The aim is to find the biaxial strain in the (0001) plane at which the density of EuAgSb (P6_3/mmc) reaches 8.41 g/cm³, within 0.01 g/cm³. This is determined by calculations with PBEsol in VASP. Calculations are available only at 0, +1.2, +2.4 and +3.6 %.

At +1.2 %, the first calculation yielded 8.34 g/cm³.

Because stretching a crystal usually lowers its density, a result that is too low indicates on which side the next setting lies. 0 % was therefore run, giving 8.41 g/cm³.

With this result inside the tolerance, the search was concluded after two runs.